**The strain along [100] under uniaxial stress at which AlCu (C2/m) reaches a target volume per atom**

At which strain along [100] under uniaxial stress does AlCu (C2/m) have a volume per atom of 13.655 Å³, within 0.008 Å³? We answer this question with PET-OMAD-S calculations in UPET 0.3.1. The calculations are possible at -0.8, 0, +0.8 and +1.6 % and at no other setting.

The first run, at 0 %, gives 13.598 Å³.

The current value is too low, and stretching a crystal usually gives it more volume. The next setting is therefore +0.8 %. It returns 13.652 Å³. Since the value is within the tolerance, the search ends.